The goal is a mean nearest-neighbour distance of 2.5598 Å for MoSi2 (I4/mmm), within 0.0020 Å. We vary the pressure and calculate with SCAN in GPAW. Calculations are available only at 0, 5, 10 and 15 GPa.

We start at 0 GPa. This gives 2.5844 Å. The value so far is too high. Since pressure usually brings the atoms closer together, the next run uses 5 GPa. It gives 2.5716 Å.

A straight line through the last two points meets the target near 9.6 GPa. We take 10 GPa, the nearest setting, which gives 2.5598 Å. This is within the tolerance of the target, so the search stops.